For MoS2 (single layer), an electron affinity of 4.265 eV is targeted, with a tolerance of 0.004 eV. The strain along a shortest lattice vector under uniaxial stress is varied, and each setting is calculated with PBE in GPAW. Only the settings -0.5, 0, +0.5 and +1 % are accessible in the calculations.

A first calculation is made at +0.5 %. It yields 4.330 eV. Since the value is too high and one run gives no direction, the next run is at 0 %. It yields 4.300 eV. Drawing a straight line through the last two points places the target near −0.58 %. At −0.5 %, the nearest setting, the result is 4.268 eV. With this result, the target of 4.265 eV is met within the tolerance. The search is complete.